For BN (zinc blende), the lattice thermal conductivity at 300 K is to reach 826 W/(m K), within 9 W/(m K). The strain along [110] under uniaxial stress needed for this is found with PBEsol calculations in GPAW. Runs are available only at -2.4, -1.2, 0, +1.2 and +2.4 %.

A first run is made at 0 %. The result is 883 W/(m K). This is above the target. A second run, at −2.4 %, is needed to find the direction. It gives 949 W/(m K).

A linear estimate from the last two runs puts the target near +2.1 %. The closest available setting is +2.4 %, which gives 773 W/(m K). By a linear estimate from the last two runs, the target lies at about +1.0 %. The next run is at +1.2 %, the closest setting. It gives 830 W/(m K). With 830 W/(m K) at +1.2 %, the target of 826 W/(m K) is reached.

All runs described above are collected in the following table. They appear in the order of calculation.

```
strain (%)  lattice thermal conductivity at 300 K (W/(m K))
0                                                       883
−2.4                                                    949
2.4                                                     773
1.2                                                     830
```